We search 14 crystals of three elements for one with an effective electron mass of 0.62 mₑ, allowing 0.02 mₑ either way. Each candidate is calculated on its own, with r2SCAN+D4 in the unnamed plane-wave code. Each candidate's band gap is known from earlier calculations, as shown in this table:

```
candidate  structure  band gap (eV)
BaCaO4        P2_1/c            3.5
Cd5SeS4          R3m            1.2
In2TeSe          R3m            0.6
In2SeS         P-3m1            1.1
H4NF          P6_3mc            6.6
AlGaTe5          I-4            1.5
Bi4Se3S3        P2/m            0.8
LaGaO3          R-3c            4.5
Ga3InSe4      P2_1/m            1.2
Ga2Se2S         Imm2            1.9
Ag2SO4          Fddd            1.7
K4Br3Cl        Im-3m            5.0
AlIn3O6           Cm            1.8
Al2Se2S         Imm2            2.7
```

For crystals of three elements, a larger band gap mostly goes with a larger effective electron mass, as earlier results show. That helps us decide which candidate to try.

Our first candidate, Al2Se2S, gives 0.37 mₑ.

That is too low, so next we try a crystal with a larger band gap: K4Br3Cl, whose band gap is 5.0 eV. It gives 0.36 mₑ.

The result for K4Br3Cl moved away from the target, against the rule of thumb. So the band gap does not decide everything here, and we carry on with the search. We are below the target, which points to a larger band gap. The next candidate is H4NF, with a band gap of 6.6 eV, and it gives 0.63 mₑ.

That is the crystal we wanted. The search ends here.